I searched for the shear strain between [001] and [010] at which the mean nearest-neighbour distance of NiPdPtRu (Pmmm) comes to 2.630 Å, with a tolerance of 0.003 Å, running PBEsol in GPAW. The only settings I can do runs at are 0, +1.5, +3 and +4.5 %.

First I tried +4.5 %. That gives 2.610 Å.

A run at one limit of the range gave a value that is too low. The search can only move inward from there. Next comes +3 %, with a result of 2.630 Å. That is within the tolerance, so I stopped there.